Screening single layers for a set value of electron affinity

We look for a crystal among 11 single layers with an electron affinity of 3.674 eV, to within 0.070 eV. Each run covers one candidate, with SCAN in GPAW. Structures come from an earlier relaxation with PBE+D3(BJ).

Known band gap of the candidates, from earlier calculations:

| candidate | band gap (eV) |
|---|---|
| HfTiS4 | 0.66 |
| GaSe | 2.45 |
| WS2 | 1.97 |
| ZrHfS4 | 1.43 |
| MoS2 | 1.86 |
| WSe2 | 1.72 |
| SiS2 | 3.68 |
| PtSe2 | 1.61 |
| Cu2WS4 | 1.77 |
| ZrS2 | 1.46 |
| InTe | 1.82 |

Among single layers, a larger band gap has mostly gone with a smaller electron affinity in earlier results, and the choice follows this.

WS2 comes first and gives 3.959 eV. Above target. The next candidate, GaSe, has a larger band gap of 2.45 eV and gives 3.651 eV. With the target, 3.674 eV, met, this is the crystal sought. The search ends after two runs.